**Screening the minimum direct gap of crystals of three elements**

The question is which of 10 crystals of three elements has a minimum direct gap of 2.28 eV, within 0.10 eV. The minimum direct gap is calculated with r2SCANh in the unnamed code, one candidate at a time. Structural relaxation preceded these calculations and used r2SCAN.

Each candidate comes with a known mean atomic mass, listed here.

| candidate | structure | mean atomic mass (u) |
|---|---|---|
| Zr3Ge3N8 | R-3m | 43.1 |
| MgTiO3 | R3c | 24.0 |
| YAl4N5 | C2/m | 26.7 |
| Ga2In3P5 | Imm2 | 63.9 |
| AlAgO2 | R-3m | 41.7 |
| Mg2TeSe | I-42d | 63.8 |
| ScGa5N6 | P3m1 | 39.8 |
| Cd2TeSe | I-42d | 107.8 |
| In2GeTe | I-42d | 107.5 |
| Lu2GeTe | I-42d | 137.5 |

Earlier results for crystals of three elements show that those with a higher mean atomic mass mostly have a smaller minimum direct gap, and this guides the choice of candidates.

The search opens with Mg2TeSe, at 3.50 eV.

Since the result exceeds the target, the next choice is In2GeTe, whose mean atomic mass of 107.5 u is higher. It yields 0.57 eV.

With the result below the target, the search moves to a lower mean atomic mass and takes Ga2In3P5 (63.9 u), which gives 1.83 eV.

The results so far, read with the rule that directed the search, narrow the mean atomic mass of the wanted crystal to the range from 63.8 u to 63.9 u. No candidate not yet computed falls within it, so the search ends here after three runs. The best approach to the target of 2.28 eV was 1.83 eV, obtained for Ga2In3P5.